Let's find the share of Si replaced by Ge at which the lattice parameter a of Si2N2O (Cmc2_1) hits 9.258 Å, within 0.020 Å. We use VASP with MS1 for each run. The list of possible settings is short: 0, 25, 50, 75 and 100 %. Nothing outside that list can be run.

A first run at 25 % gives 9.002 Å. The value is below the target, and one point doesn't show us the direction. A second run at 50 % gives 9.143 Å. If we draw a straight line through the last two points, it hits the target near 70 %. So we run at 75 %, the closest available setting, and get 9.213 Å. A straight line through the last two runs reaches the target at about 91 %. The nearest setting we can use is 100 %, and it gives 9.290 Å. We end up with 75 % and 100 %, two neighbouring settings whose results bracket 9.258 Å without either falling within the tolerance. The closer one is 100 %, at 9.290 Å. A straight line between them crosses the target at about 90 %.